The task is to find the share of Ca replaced by Sr that brings the Young's modulus of Ca3BiN (Pm-3m) to 93.46 GPa, within 1.00 GPa, using PBEsol in VASP. Our options for the calculation are 0, 33.3, 66.7, 83.3 and 100 %. Any answer has to be one of these.

We start at 33.3 % and get 107.42 GPa. The result is too high. To find out which way to go, we need a second point, taken at 83.3 %, and it comes out at 96.05 GPa. A linear estimate from the last two runs points to about 95 %. Taking the nearest available setting, 100 %, we get 93.62 GPa. Here the result is inside the tolerance, and the search is done after three runs.